Task: find the biaxial strain in the (001) plane at which the volume per atom of AlGa3P4 (Cm) reaches 20.90 Å³, within 0.06 Å³. Calculations with PBE in Quantum ESPRESSO 7.5 answer this. At -1.5, 0, +1.5 and +3 % a run is possible, and at no other setting.

Run one: +1.5 %, giving 21.32 Å³. Current value: too high. It is known that stretching a crystal usually gives it more volume. Accordingly, -1.5 % comes next and gives 20.50 Å³.

By a linear estimate, the target lies near 0.0 %. The next run uses the nearest setting, 0 %, and returns 20.91 Å³. Close enough to 20.90 Å³. The search stops after three runs.